The aim here is to find the pressure at which Al3Pt2 (P-3m1) attains a Drude plasma energy of 5.701 eV, to within 0.010 eV. The answer comes from calculations with PBEsol, run in the unnamed plane-wave code. Within this study, a crystal can be computed at 0, 5, 10 and 20 GPa only.

At 10 GPa, the starting point, the calculation returns 5.581 eV. The result is too low. To learn which way the value moves, a second calculation is made at 5 GPa, which returns 5.512 eV. A linear estimate from the two most recent results points to roughly 18.7 GPa. The closest setting that can be used is 20 GPa, and it yields 5.698 eV. With this result inside the tolerance, the search is complete after three runs.

All runs mentioned in the preceding account appear in the table below, listed in the order in which they were performed.

```
pressure (GPa)	Drude plasma energy (eV)
10	5.581
5	5.512
20	5.698
```